The pressure at which the density of VWO5 (I4mm) equals 4.68 g/cm³, to within 0.01 g/cm³, is found by calculations in SIESTA with PBEsol. Runs can be carried out at 0, 1.5, 3 and 4.5 GPa and at no other setting.

A first calculation at 3 GPa returns 4.63 g/cm³. The current result is too low. It is known that pressure raises the density. The search therefore moves to 4.5 GPa, which yields 4.68 g/cm³. This meets the target 4.68 g/cm³ within the tolerance. The search ends, having taken two runs.